Here, 14 crystals that contain arsenic are candidates. One of them should have a minimum direct gap of 0.204 eV, within 0.050 eV. The candidates are calculated one by one with vdW-DF-C09, using SIESTA. A separate method, PBEsol, was used earlier to relax the structures.

The mean atomic mass of each candidate is available beforehand. It is shown here.

```
candidate   structure  mean atomic mass (u)
AlGa2SbAs2     Pmn2_1                 73.01
GaIn2AsP2        Imm2                 72.71
AlIn3As2P2         Cm                 72.90
LuAgAs4O12        P-1                 43.03
Li6SbAs          R-3m                 29.79
Al5BAs6          Pmm2                 49.60
Al3In5AsP7         Cm                 59.17
SrZn2As2        P-3m1                 73.64
Al5GaAs6         P31m                 54.51
Al5InAs6         Pmm2                 58.27
GaAs         wurtzite                 72.32
Al3Ga2AsP4        R3m                 41.92
Al2BAs3          P3m1                 48.26
SrCd2As2        P-3m1                 92.46
```

Among crystals that contain arsenic, a higher mean atomic mass has mostly been found together with a smaller minimum direct gap. The choice of candidates is guided by this.

For Al5GaAs6, taken first, a minimum direct gap of 1.573 eV is found.

This is too high. So a crystal with a higher mean atomic mass is taken next: SrZn2As2, with 73.64 u. It gives 0.428 eV.

The result is too high. A higher mean atomic mass is therefore sought. SrCd2As2 is chosen (92.46 u), and it gives 0.239 eV.

This crystal meets the requirement. The search is finished after three runs.